TaNb2N3 (C2/m): the pressure is sought at which the lattice parameter b equals 9.3088 Å within 0.0040 Å. Runs use revPBE in SIESTA. The available settings are limited to 0, 2.5, 5 and 7.5 GPa.

Run 1 at 0 GPa yields 9.3586 Å.

Current result: too high. Because pressure usually shortens the lattice parameters, the search moves to 5 GPa. Result: 9.3110 Å.

This is within tolerance. The search ends.